This section determines the pressure at which the Drude plasma energy of TaC (rock salt) reaches 8.199 eV, within 0.008 eV. The question is answered by calculations with PBE in GPAW. For this purpose, computations are limited to the values 0, 2.5, 5, 7.5 and 10 GPa.

The starting point is 7.5 GPa, which gives 8.283 eV. The result lies above the target. Since one run alone does not show which way to go, a further calculation follows at 5 GPa. It yields 8.241 eV. The last two runs, joined by a straight line, indicate the target at roughly 2.5 GPa. The closest setting that can be used is 2.5 GPa, where the result is 8.198 eV. This agrees with the target within the tolerance, so no further calculation is required.